# Determination of the biaxial strain in the (0001) plane that sets the strain normal to the plane of Li3N (P6/mmm)

Target: a strain normal to the plane of -0.178 % for Li3N (P6/mmm), within 0.020 %. Parameter: biaxial strain in the (0001) plane. Method: PBEsol in VASP 6.6.1. Calculations are available only at the following settings: -2.4, -1.2, +1.2 and +2.4 %.

At -1.2 %, the calculated value is 0.114 %. The current result is too high. Since a crystal that is stretched in a plane usually gets thinner across it, the next run uses +1.2 %, on the side this indicates. It gives -0.113 %.

A straight line through the last two points meets the target at about +1.9 %, so the next run is at +2.4 %, the nearest available setting. It gives -0.231 %. Settings +1.2 % and +2.4 % are adjacent among those available, and the target of -0.178 % lies between their results. Neither result is within the tolerance. The closest is that of +2.4 %, at -0.231 %. Linear interpolation between the two results reaches -0.178 % at about +1.9 %.